# Searching crystals of space group R3 that contain oxygen for a wanted effective electron mass

The question is which of 10 crystals of space group R3 that contain oxygen has an effective electron mass of 0.57 mₑ, within 0.04 mₑ. It is answered by calculating the effective electron mass of the candidates one by one, with PBEsol in GPAW 26.7.0. The crystal structures used here had been relaxed beforehand with a different method, PBE. From earlier calculations, the minimum direct gap is already available for every candidate. These values are shown below.

\begin{tabular}{lr}
\hline
candidate & minimum direct gap (eV) \\
\hline
ScGaBi2O6 & 3.083 \\
TaNbAg2O6 & 2.009 \\
ScBBi2O6 & 3.352 \\
ScAlBi2O6 & 2.937 \\
ZnCdSn2O6 & 1.097 \\
LuGa3O6 & 2.607 \\
ScGa3O6 & 3.095 \\
Mg2TiSiO6 & 3.438 \\
Ta2PbO6 & 2.967 \\
NaLiTaNbO6 & 3.190 \\
\hline
\end{tabular}

In earlier results for crystals of space group R3 that contain oxygen, crystals with a larger minimum direct gap mostly showed a larger effective electron mass. Candidates are therefore picked with this trend in mind.

The first candidate is LuGa3O6, for which an effective electron mass of 0.25 mₑ is obtained.

The value is too low. The next candidate is therefore Ta2PbO6, whose minimum direct gap of 2.967 eV is larger, and 1.06 mₑ is found for it.

By a linear estimate through the last two points, a minimum direct gap of about 2.749 eV would be needed. Of the candidates not yet calculated, ScAlBi2O6 comes nearest, at 2.937 eV, and its result is 0.55 mₑ.

This crystal is therefore the one that was looked for, and the search is complete.